We seek the strain along [001] under uniaxial stress at which CoNi2PtSi4 (Pm) has a volume per atom of 12.762 Å³, within 0.007 Å³. The calculations use SevenNet-l3i5 in SevenNet. The available settings are -2, -1, 0, +1 and +2 %. No others can be used.

We start at +2 %. The result is 12.882 Å³. The value so far is too high. We know that stretching a crystal usually gives it more volume. The next setting is therefore 0 %. It gives 12.812 Å³. From the last two runs, a straight line gives about −1.4 %. We take −1 %, the nearest setting. It returns 12.778 Å³. The value moved toward the target but fell short of it. We go further, to −2 %. The result is 12.743 Å³. The search ends without a match. Neighbouring settings −2 % and −1 % bracket the target 12.762 Å³. Both results lie outside the tolerance. Setting −1 % comes closest, with 12.778 Å³. Interpolating between the two gives about −1.5 %.